Selecting among crystals that contain ruthenium by degree of spin polarisation near the Fermi level

This search covered 9 crystals that contain ruthenium and sought a degree of spin polarisation near the Fermi level of 49.61 %, within 3.00 %. Each candidate was calculated individually with r2SCAN+rVV10 using the unnamed plane-wave code. Structural relaxation had been performed beforehand with PBE.

The table below gives the known mean atomic mass of each candidate.

```
candidate	mean atomic mass (u)
SrCaRu2O6 (I-42m)	43
CuAuPtRu (Pmm2)	139
Fe3RuN (C2)	57
BaSrRu2O6 (I-42m)	52
Mn3RuN (C2)	56
Ru4SiGe (P-6m2)	84
SrRu2PbO6 (I-42m)	59
Ni3Ru (R-3m)	69
Co3RuSi4 (R3)	49
```

For crystals that contain ruthenium, earlier results indicated that the degree of spin polarisation near the Fermi level was mostly lower when the mean atomic mass was higher. The choice of candidates followed this trend.

We began with CuAuPtRu, which gave 3.44 %. As the result was too low, Ru4SiGe followed, with a lower mean atomic mass of 84 u. It gave 47.66 %. This value fell within the tolerance, so the crystal was accepted and the search was concluded.